# Search for a target band gap among crystals that contain strontium

The question is which of 12 crystals that contain strontium has a band gap within 0.1 eV of 0.5 eV. PBE calculations in GPAW 26.7.0 are done for one candidate at a time. Earlier calculations provide the formation energy for all candidates, as listed below.

| candidate | structure | formation energy (eV/atom) |
|---|---|---|
| NaSrIn3P4 | P-43m | -0.318 |
| Sr2P2CCl2 | C2/m | -1.195 |
| SrCaO2 | R-3m | -2.789 |
| Ba3SrBiSb | Imm2 | -0.835 |
| SrTiTe3 | P6_3/mmc | -0.934 |
| Sr4SO3 | Pm-3m | -2.366 |
| SrCaTiSnO6 | Pmmm | -2.596 |
| BaSrIn6 | Fm-3m | -0.288 |
| SrLaTlWO6 | F-43m | -2.408 |
| SrSnSe2 | Imma | -1.221 |
| Rb2Sr2I3Cl3 | Pmmm | -1.983 |
| Sr2TlAsI2 | P-6m2 | -1.169 |

For crystals that contain strontium, earlier results indicate that the band gap is mostly smaller when the formation energy is higher. This rule guided the next choice.

The first candidate is BaSrIn6, with a band gap of 0.0 eV. The result is too low, so a crystal with a lower formation energy is chosen next: Ba3SrBiSb, with -0.835 eV/atom. It gives 0.0 eV. Because the result is too low, Sr2TlAsI2 is calculated next, as its formation energy of -1.169 eV/atom is lower. It gives 0.3 eV. A straight line through the last two results puts the target at a formation energy of about -1.392 eV/atom. Of the crystals left, SrSnSe2 comes nearest, at -1.221 eV/atom, and gives 0.4 eV. The search ends here, as this crystal fits the target. In total, four runs were made.